The task: among 14 crystals of three elements, find one with a maximum zone-centre phonon frequency without LO shift of 520.2 cm⁻¹, give or take 20.0 cm⁻¹. Each candidate is calculated separately with PBE, using SIESTA.

For each candidate, the volume per atom is known from earlier calculations and is shown in the table.

```
candidate     structure  volume per atom (Å³)
HfTiC2           P4/mmm                11.532
Zn2TeSe            P3m1                26.408
MgHfP2             R-3m                18.956
Sc3SnC            Pm-3m                18.702
NbAlW             P-6m2                16.963
MgCdSe2             R3m                28.726
ZrTaCl6           Fm-3m                29.459
RbTlF4           P4/mbm                19.656
TiAl6W           P4/mmm                15.493
SrMg2N2           P-3m1                14.930
BaInPt            P-6m2                30.395
Sc2AlN3           P-3m1                10.533
ZnAlPt     half-Heusler                17.601
LaGaO3             R-3c                12.298
```

This trend holds for crystals of three elements in earlier results: a larger volume per atom mostly comes with a lower maximum zone-centre phonon frequency without LO shift. It helps us decide which candidate to try.

1. As a first try we take BaInPt. The calculated maximum zone-centre phonon frequency without LO shift is 150.1 cm⁻¹.
2. This is too low, so a crystal with a smaller volume per atom is chosen next: SrMg2N2, with a volume per atom of 14.930 Å³. It gives 472.2 cm⁻¹.
3. A linear estimate from the last two results suggests a volume per atom of roughly 12.625 Å³. We take LaGaO3, whose volume per atom of 12.298 Å³ is nearest, and get 672.0 cm⁻¹.

The search ends without finding a suitable crystal. By our rule and the values computed so far, the volume per atom should lie between 12.298 Å³ and 14.930 Å³, yet none of the remaining candidates falls there. The closest result was for SrMg2N2, which gave 472.2 cm⁻¹.